## Finding the biaxial strain in the (10-10) plane at which ZrTiN2 (P-6m2) attains a chosen mean nearest-neighbour distance

The aim here is to find at which biaxial strain in the (10-10) plane the mean nearest-neighbour distance of ZrTiN2 (P-6m2) comes to 2.1969 Å, within 0.0008 Å. I answer this with PBE calculations in CP2K. Calculations can be carried out only at the following settings: 0, +1, +2 and +3 %.

I started the search at 0 %, which gave 2.2027 Å. Starting from an extreme setting gave a value that was too high. With every remaining setting on one side, +2 % was tried next, and the result was 2.1949 Å.

Because the target lies between what I obtained at 0 % and at +2 %, the intermediate setting +1 % came next, giving 2.1991 Å. Neither +1 % nor +2 % brought the result within the tolerance, although these adjacent settings bracket the target of 2.1969 Å. The best of the two is +2 %, at 2.1949 Å. By linear interpolation, the target would be met at approximately +1.5 %.